Finding the biaxial strain in the (100) plane that gives Ba2HfS4 (I4/mmm) a chosen band gap

The aim is to set the biaxial strain in the (100) plane so that Ba2HfS4 (I4/mmm) reaches a band gap of 0.802 eV, to within 0.006 eV. Calculations with PBE in ABINIT are used for this. Bear in mind that the runs are limited to -1.5, -0.75, 0, +0.75 and +1.5 %.

To begin, we take 0 %. This yields 0.867 eV.

That is too high. One run cannot show which way to go, so we try a second setting, at +1.5 %. It gives 0.923 eV.

A straight line through the last two runs reaches the target at about -1.74 %. The nearest setting available is -1.5 %. It gives 0.805 eV.

That lies within the tolerance. The search is complete after three runs.